The search covers 9 crystals that contain tellurium, looking for a minimum direct gap of 3.69 eV give or take 0.10 eV. Each candidate is calculated in turn, with HSE06 in VASP 6.6.1. Relaxation of the structures was done first, with r2SCAN.

The candidates, with their known mean atomic mass:

```
candidate          mean atomic mass (u)
Zn5TeS4 (I-4m2)                    58.3
Zn3Be2TeS4 (R3m)                   47.0
Mg3Zn3Te5S (P3m1)                  78.3
Li2ZrTeO6 (R3)                     32.9
Li2SnTeO6 (R3)                     35.6
Zn3Cd3Te5S (P3m1)                 100.3
Y4As2Te3 (P-43m)                   98.7
Zn3HgTe2S2 (P3m1)                  89.5
ZnHg3Te4 (P-43m)                  147.2
```

For crystals that contain tellurium, earlier results link a higher mean atomic mass with a smaller minimum direct gap in most cases. That trend steers the choice of candidate. Zn3HgTe2S2 is calculated first and gives 0.20 eV. Too low. The next candidate should have a lower mean atomic mass, so Li2ZrTeO6 (32.9 u) is tried. It gives 5.11 eV. A straight line through the last two results puts the target at a mean atomic mass of about 49.3 u. Of those left, Zn3Be2TeS4 comes nearest (47.0 u) and gives 2.37 eV. Joining the last two points with a straight line gives a mean atomic mass near 40.2 u. Li2SnTeO6, with 35.6 u, is nearest among the rest and gives 3.73 eV. That result meets the target of 3.69 eV, and the search stops after four runs.